**Minimum optical phonon frequency across crystals of space group Cmcm and the search for a target value**

Which of these 12 crystals of space group Cmcm has a minimum optical phonon frequency of 142.95 cm⁻¹, within 5.00 cm⁻¹? To find out, I calculate the minimum optical phonon frequency for one candidate at a time with PBEsol in the unnamed plane-wave code.

From earlier calculations, the bulk modulus of each candidate is already known. Here they are:

| candidate | bulk modulus (GPa) |
|---|---|
| NaY2CuS4 | 57.1 |
| InBr | 22.2 |
| CoRu | 317.6 |
| FeCo3Ge | 219.6 |
| CaTeO4 | 49.0 |
| SrCuSeO | 51.2 |
| TlAg2I3 | 17.1 |
| AgBF4 | 31.7 |
| ZrSn2 | 93.6 |
| Li2CrO4 | 54.9 |
| V3Mo | 217.7 |
| SrCuSO | 63.0 |

What helps here is that, for crystals of space group Cmcm, earlier results show a higher bulk modulus mostly going with a higher minimum optical phonon frequency. I picked candidates on that basis.

I started with NaY2CuS4, which gave 32.87 cm⁻¹. The result lies below the target. The next candidate was FeCo3Ge, with a higher bulk modulus of 219.6 GPa, and it gave 100.49 cm⁻¹. The value is too low, so the next choice was CoRu, whose bulk modulus is higher at 317.6 GPa. It came out at 145.44 cm⁻¹. That matches the target of 142.95 cm⁻¹ within the tolerance, so this is the crystal I was looking for. It took three runs to find it.